## AlGa3In2P6 (Cm): the pressure for a given mean nearest-neighbour distance

The question is which pressure brings the mean nearest-neighbour distance of AlGa3In2P6 (Cm) to 2.37 Å within 0.01 Å. It is answered by runs with r2SCAN in VASP. Results can be obtained at 0, 3, 6 and 9 GPa only.

The first run is at 3 GPa and gives 2.39 Å. So far the value is too high. It is known that pressure usually brings the atoms closer together. This points to 6 GPa as the next setting. The result is 2.37 Å. This is within the tolerance of the target. The search ends with two runs in total.